### Si3C (P-4m2): finding the biaxial strain in the (001) plane that gives the wanted density

We calculate the density of Si3C (P-4m2) with r2SCAN in VASP at several values of the biaxial strain in the (001) plane, and stop when it reaches 2.681 g/cm³ within 0.006 g/cm³. At present the workflow accepts just the settings 0, +1.2, +2.4 and +3.6 %.

The first run, at 0 %, gives 2.722 g/cm³.

The last run leaves the value too high. It is known that stretching a crystal usually lowers its density. Accordingly, the next run takes +2.4 %, giving 2.635 g/cm³.

A linear estimate from the last two runs puts the target near +1.1 %. We run the nearest available setting, +1.2 %, and get 2.678 g/cm³.

This is within the tolerance, so the search ends.